The aim of this search is to find the biaxial strain in the (110) plane at which the mean nearest-neighbour distance of LaCuSeO (P4/nmm) reaches 2.4375 Å, within 0.0004 Å. Each setting is checked by a calculation with AM05 in SIESTA. The available settings are -1.5, -1, -0.5 and 0 %, and runs at any other setting are not possible.

At 0 %, the starting point, the result is 2.4400 Å. The value obtained so far is too high. Because stretching a crystal usually moves its atoms apart, the search moves to −0.5 %, which gives 2.4372 Å. The value is close enough to the target, and the workflow ends the search at this point. If the results are interpolated, exactly 2.4375 Å corresponds to a setting of about −0.446 %.